Question: which of 11 films with (10-10) faces has an ionisation energy of 6.2 eV, within 0.1 eV? The ionisation energy is calculated with r2SCAN in the unnamed code, one candidate at a time. Earlier calculations give the band gap of each candidate:

| candidate | crystal structure | film | band gap (eV) |
|---|---|---|---|
| CsCaBr3(10-10) | P6_3/mmc | 20.0 Å | 4.885 |
| ZnO(10-10) | wurtzite | 14.2 Å | 1.218 |
| GaP(10-10) | wurtzite | 6.6 Å | 1.763 |
| CdTe(10-10) | wurtzite | 12.1 Å | 1.674 |
| In6PN5(10-10) | P31m | 16.4 Å | 0.457 |
| ScGaN2(10-10) | R-3m | 5.4 Å | 1.188 |
| AlInO3(10-10) | P6_3/mmc | 5.6 Å | 2.132 |
| ZnSnF6(10-10) | R-3 | 7.6 Å | 2.996 |
| TlBiTe2(10-10) | R-3m | 7.9 Å | 0.205 |
| ZrHfC2(10-10) | R-3m | 3.8 Å | 0.558 |
| CdSe(10-10) | wurtzite | 3.8 Å | 2.125 |

Guide: among films with (10-10) faces, earlier results link a larger band gap with a higher ionisation energy in most cases.

Starting with ZrHfC2(10-10), the calculation gives 3.7 eV. Too low, so next a crystal with a larger band gap: ZnSnF6(10-10), at 2.996 eV. It gives 8.8 eV. A linear estimate puts the target at a band gap of about 1.753 eV. GaP(10-10), at 1.763 eV, is the nearest remaining candidate and gives 5.5 eV. Linear estimate from the last two results: band gap about 2.025 eV. The nearest remaining candidate, CdSe(10-10) at 2.125 eV, gives 5.8 eV. Drawing a straight line through the last two results gives a band gap of about 2.608 eV. The closest remaining crystal is AlInO3(10-10), at 2.132 eV, with 6.2 eV. With this result the target 6.2 eV is met, and this crystal is the answer.